### SiC (zinc blende): finding the strain along [111] under uniaxial stress that gives a chosen maximum zone-centre phonon frequency without LO shift

At which strain along [111] under uniaxial stress does the maximum zone-centre phonon frequency without LO shift of SiC (zinc blende) come to 820.84 cm⁻¹, within 3.00 cm⁻¹? I answered this with PBE calculations in Quantum ESPRESSO. The available settings are -3, -1.5, 0, +1.5 and +3 %. No runs are possible between or beyond these values.

At +1.5 %, the first run gave 772.67 cm⁻¹.

The value is too low, and one run alone does not show the direction. A second run at 0 % gave 776.48 cm⁻¹.

Closer, but not yet there. Going further, to -1.5 %, gave 800.18 cm⁻¹.

The last two runs put the target at about -2.8 % on a straight line. At -3 %, the nearest available setting, I got 822.09 cm⁻¹.

Since this lies within the tolerance, no further runs were needed. The search took four runs in total.

All runs mentioned so far are listed below in the order in which they were run.

| strain (%) | max. phonon at Γ, no LO shift (cm⁻¹) |
|---|---|
| 1.5 | 772.67 |
| 0 | 776.48 |
| -1.5 | 800.18 |
| -3 | 822.09 |